Among 9 crystals that contain zinc, I looked for one with a maximum zone-centre phonon frequency without LO shift of 195.12 cm⁻¹, within 10.00 cm⁻¹. I calculated the maximum zone-centre phonon frequency without LO shift with r2SCAN in the unnamed code, one candidate at a time. For reference, this table shows the bulk modulus of each candidate from earlier calculations.

\begin{tabular}{lrr}
\hline
candidate & structure & bulk modulus (GPa) \\
\hline
Zn3CdTe3Se & P3m1 & 48.6 \\
NbZn2 & cubic Laves & 156.2 \\
Cu2ZnSnS4 & I-42m & 77.5 \\
K2ZnCdBi2 & P-6m2 & 21.1 \\
ZnCd5Se3S3 & P3m1 & 57.5 \\
Mg2ZnCdO4 & P4/mmm & 165.0 \\
ZnBe3Te2S2 & R3m & 70.0 \\
Mg7ZnSe8 & Cmmm & 67.8 \\
TiZn3 & Cu3Au type & 112.9 \\
\hline
\end{tabular}

Earlier results show that, among crystals that contain zinc, a higher bulk modulus mostly goes with a higher maximum zone-centre phonon frequency without LO shift. This guided which candidate I tried next.

The first candidate was Mg2ZnCdO4. Its maximum zone-centre phonon frequency without LO shift came out as 572.12 cm⁻¹.

To bring the value down, I turned to a crystal with a lower bulk modulus. That was ZnCd5Se3S3, at 57.5 GPa, which gave 316.49 cm⁻¹.

Since the result was too high, the next candidate needed a lower bulk modulus. I chose K2ZnCdBi2, with 21.1 GPa, and got 152.42 cm⁻¹.

To bring the value up, I turned to a crystal with a higher bulk modulus. That was Zn3CdTe3Se, at 48.6 GPa, which gave 199.79 cm⁻¹.

That matches the target of 195.12 cm⁻¹ within the tolerance, which makes this crystal the one sought. The search took four runs.